Which of these 15 crystals of space group Pmm2 has a bulk modulus of 60.6 GPa, within 8.0 GPa? We calculate the bulk modulus one candidate at a time, using PET-OMat-S in UPET.

Earlier calculations give the volume per atom of each candidate:

| candidate | volume per atom (Å³) |
|---|---|
| FeCuAuPt | 14.493 |
| TaNbCoRu5 | 14.393 |
| Zr3Ta3Sb2 | 20.410 |
| MnCo2Ni4Pt | 11.691 |
| WMoSiC | 13.150 |
| MnCo2Ni4Ru | 11.496 |
| YHfNbAl | 21.692 |
| Co2NiCuPt2 | 12.774 |
| Co2Ni3PdRu2 | 12.276 |
| Cu5AgSn2 | 15.350 |
| TaNbC2 | 11.677 |
| Al5NiCu2 | 13.971 |
| TaNbN2 | 11.033 |
| Sr2Au2SiGe | 25.255 |
| CuIrMo2 | 14.454 |

In earlier results for crystals of space group Pmm2, volume per atom and bulk modulus mostly move in opposite directions. A larger volume per atom points to a lower bulk modulus. The next candidate is picked on that basis.

Start: YHfNbAl, with a bulk modulus of 82.3 GPa. Too high. Next is a crystal with a larger volume per atom: Sr2Au2SiGe, at 25.255 Å³. It gives 55.2 GPa. The target was 60.6 GPa. This crystal meets it, so the search stops.